# Which biaxial strain in its plane gives Ga2TeSe (single layer) the mean nearest-neighbour distance I wanted

At what biaxial strain in its plane does Ga2TeSe (single layer) reach a mean nearest-neighbour distance of 2.548 Å, within 0.001 Å? I worked it out with MACE-MPA-0 calculations in MACE. Keep in mind that I can only compute at 0, +1, +2 and +3 %.

First I tried 0 %. That gives 2.541 Å. The result so far is too low, and stretching a crystal usually moves its atoms apart. That points to +2 %, and the run there gave 2.556 Å.

Linearly, the last two runs point to about +0.9 %. I used +1 %, the nearest available setting, which comes out at 2.548 Å. That is within the tolerance, so I stopped there.